Which of 13 crystals of space group C2/m has a band gap of 0.34 eV, within 0.07 eV? To answer this, the candidates are calculated one at a time with r2SCAN in the unnamed plane-wave code.

Below, the formation energy of each candidate is given. All values stem from earlier calculations.

```
candidate,formation energy (eV/atom)
VAg4,0.18
FeRu5Sn6,-0.06
NaLi2Rh3O6,-1.39
Ti2Mo5,-0.11
Y3Sc2GaN6,-1.63
ZrHf2Ti2N5,-1.89
CdPb5S6,-0.69
Zr2N2O,-2.35
TiNbN2,-1.54
SnPb3S4,-0.62
GaInS3,-0.67
Zn6Se5S,-0.55
Y2Sc3InN6,-1.69
```

Earlier work on crystals of space group C2/m gives a rule. A higher formation energy mostly means a smaller band gap. The search follows this rule.

The first calculation is for CdPb5S6. Its band gap is 1.13 eV. The value is too high. So the search moves to a higher formation energy. The next candidate is VAg4 (0.18 eV/atom), which gives 0.00 eV. By a linear estimate, the target needs a formation energy of about -0.08 eV/atom. Among the remaining crystals, FeRu5Sn6 is closest (-0.06 eV/atom). It gives 0.00 eV. The result is too low. The next candidate is Zn6Se5S, with a lower formation energy of -0.55 eV/atom. It gives 0.00 eV. This is too low. So the next candidate should have a lower formation energy. It is GaInS3, with a formation energy of -0.67 eV/atom. It gives 0.71 eV. The result is too high. The next candidate is SnPb3S4, with a higher formation energy of -0.62 eV/atom. It gives 0.34 eV. That matches the target. No further crystal needs to be checked.